We have 13 crystals of three elements and want the one whose shear modulus is 29.4 GPa, give or take 3.0 GPa. Each candidate is calculated separately with rSCAN in VASP 6.6.1.

From earlier calculations we already know the mean nearest-neighbour distance of each candidate:

```
candidate                  mean nearest-neighbour distance (Å)
HfSiC2 (P3m1)                                             1.94
MgCdO2 (P4/mmm)                                           2.26
HfPtSi (half-Heusler)                                     2.62
YScN2 (P4/mmm)                                            2.35
Si4GeSn (I-4m2)                                           2.42
Ti3AuC (Pm-3m)                                            2.25
MgBe2P2 (P-3m1)                                           2.30
MgBe2As2 (P-3m1)                                          2.39
Al4SbAs3 (P-43m)                                          2.50
Pb2TeS (P4/mmm)                                           3.14
HfPbO3 (cubic perovskite)                                 2.23
HfNF (half-Heusler)                                       2.21
TiPtGe (half-Heusler)                                     2.58
```

Earlier results for crystals of three elements show that those with a larger mean nearest-neighbour distance mostly have a lower shear modulus. That is a useful guide when choosing the next candidate. I started with HfPtSi, which gives 74.2 GPa. The result is above the target, so I moved to a crystal with a larger mean nearest-neighbour distance, namely Pb2TeS (3.14 Å). That gives 28.3 GPa. So this crystal is the one, found after two runs.